This brief searches 11 crystals that contain indium for a formation energy of -1.41 eV/atom within 0.06 eV/atom. Candidates are calculated one by one with PBEsol in Quantum ESPRESSO 7.5. Below is the volume per atom of each candidate, taken from earlier calculations.

| candidate | volume per atom (Å³) |
|---|---|
| Ga3InSb4 (P3m1) | 29.923 |
| Ga3In2AsN4 (P1) | 14.719 |
| InPt2Ir (P4/mmm) | 15.614 |
| InSb (NiAs type) | 27.717 |
| YSc2InN4 (Cm) | 12.304 |
| AlIn2Sb2N (I-4m2) | 25.263 |
| Ga2In2SbAs2P (Pmm2) | 26.044 |
| Al3In2As5 (I-4m2) | 24.857 |
| InCdSbSe (R3m) | 31.397 |
| Ga3InO6 (R3) | 10.389 |
| In2Au2S3O3 (C2) | 17.532 |

In crystals that contain indium, as earlier results show, a higher formation energy mostly accompanies a larger volume per atom. The search uses this as a guide.

Starting with Ga3In2AsN4, the calculated formation energy is -0.22 eV/atom.

The last result is too high, so a crystal with a smaller volume per atom comes next: Ga3InO6, at 10.389 Å³. It gives -1.85 eV/atom.

By a linear estimate, the target corresponds to a volume per atom of about 11.558 Å³. Of the remaining candidates, YSc2InN4 is closest at 12.304 Å³. Its result is -1.43 eV/atom.

YSc2InN4 meets the target with -1.43 eV/atom, after three runs.